Searching films that contain scandium for a given ionisation energy

Which of these 13 films that contain scandium has an ionisation energy of 4.215 eV? We accept anything within 0.100 eV and check candidates one by one with LDA calculations in VASP.

From earlier calculations, we already know the band gap of each candidate:

| candidate | crystal structure | film | band gap (eV) |
|---|---|---|---|
| YScAlN3(11-20) | P3m1 | 6.3 Å | 1.285 |
| YScAl2N4(110) | – | 8 Å, Y at the surface | 0.210 |
| Y2ScInN4(11-20) | R-3m | 6.7 Å | 1.039 |
| ScIn3Te2Se2(100) | – | 8 Å, Se at the surface | 0.818 |
| ScGaN2(11-20) | R-3m | 7.7 Å | 0.749 |
| LuScO3(11-20) | P3m1 | 3.4 Å | 2.958 |
| LuScAlN3(010) | Imm2 | 6.8 Å | 0.475 |
| Cs2NaScF6(110) | Fm-3m | 6.1 Å | 5.958 |
| Sc3AlInN5(110) | I4mm | 4.4 Å | 0.764 |
| Sc3Ga2N5(100) | C2/m | 13.9 Å | 0.950 |
| CsSc3Au2Te6(110) | C2/m | 8.0 Å | 0.685 |
| Sc2Ga5In3N10(11-20) | – | 8 Å, Sc at the surface | 1.465 |
| ScAlO3(11-20) | R3c | 5.0 Å | 4.001 |

To choose the next candidate, we lean on earlier results for films that contain scandium, which show that those with a larger band gap mostly have a higher ionisation energy. First up is Cs2NaScF6(110), with an ionisation energy of 7.939 eV. The result exceeds the target. The next choice, Sc2Ga5In3N10(11-20), has a smaller band gap of 1.465 eV and gives 4.597 eV. A straight line through the two latest results crosses the target at a band gap of about 0.951 eV. So we pick Sc3Ga2N5(100), with 0.950 eV, and get 5.031 eV. With Sc3Ga2N5(100) we actually got further from the target, which the rule of thumb didn't predict. Clearly the band gap doesn't decide everything. Since the value is too high, the next candidate should have a smaller band gap. We chose YScAl2N4(110), with 0.210 eV, and found 2.149 eV. The linear estimate from the last two results is a band gap of about 0.740 eV. We take ScGaN2(11-20) (0.749 eV), the closest one left, and get 4.212 eV. So this crystal is the one we wanted, and we are done.